## A crystal with the wanted work function, picked from films with (100) faces that contain sulfur

Looking for a work function of 4.69 eV within 0.06 eV among 10 films with (100) faces that contain sulfur, calculating one candidate at a time with PBEsol in VASP. From earlier calculations we already know the mean nearest-neighbour distance for every candidate. Here they are:

| candidate | crystal structure | film | mean nearest-neighbour distance (Å) |
|---|---|---|---|
| TlNi2S2(100) | I4/mmm | 3.7 Å | 2.276 |
| ZrSiS(100) | P4/nmm | 8.8 Å | 2.550 |
| KMnCuS2(100) | I-4m2 | 5.8 Å | 2.419 |
| Ti3Nb3S2O10(100) | – | 10 Å, S at the surface | 2.005 |
| Sn7Se5S2(100) | C2/m | 8.4 Å | 2.723 |
| CsCoCuS2(100) | I-4m2 | 7.7 Å | 2.450 |
| CoSbS(100) | Pmn2_1 | 8.9 Å | 2.232 |
| TlFeNiS2(100) | I-4m2 | 3.7 Å | 2.314 |
| Ru5S2O8(100) | – | 11 Å, S at the surface | 1.961 |
| Rb3AuHg2S3(100) | – | 10 Å, Hg at the surface | 2.788 |

The choice is guided by earlier results for films with (100) faces that contain sulfur, where a larger mean nearest-neighbour distance mostly came with a smaller work function.

Run 1 is CoSbS(100), and the work function comes out as 4.83 eV.

Since the value exceeds the target, the next candidate is TlNi2S2(100), whose mean nearest-neighbour distance is larger at 2.276 Å. Its result is 4.69 eV.

That matches 4.69 eV within the tolerance, so this is our crystal.